**Tuning the density of Mo (bcc) by biaxial strain in the (111) plane**

At which biaxial strain in the (111) plane does the density of Mo (bcc) reach 10.631 g/cm³, within 0.010 g/cm³? We answered this with calculations using AM05 in SIESTA 5.4.2. The available runs are restricted to -2.25, -1.5, -0.75 and 0 %, and intermediate settings were not computed.

The search began at 0 %, where the value is 10.402 g/cm³. Given that stretching a crystal usually lowers its density, a value that is too low points toward -0.75 %, and the run there gave 10.486 g/cm³. The last two runs, joined by a straight line, suggest roughly -2.04 %, and the nearest setting we could use, -2.25 %, yields 10.632 g/cm³. With this the target of 10.631 g/cm³ is met within the tolerance, and the search is complete.